## MgZnO2 (C2/m): pressure required for a target density

Question: at which pressure does the density of MgZnO2 (C2/m) reach 5.354 g/cm³, within 0.010 g/cm³? Answered by calculations with r2SCAN+D3(BJ)-ATM in the unnamed plane-wave code. Only the following settings are open for runs: 0, 2.5, 5, 7.5 and 10 GPa.

The first calculation, at 5 GPa, yields 5.495 g/cm³.

With the value too high, 0 GPa is taken next, since pressure raises the density. Obtained: 5.355 g/cm³.

The run at 0 GPa gives 5.355 g/cm³, which meets the target. Runs made: two runs.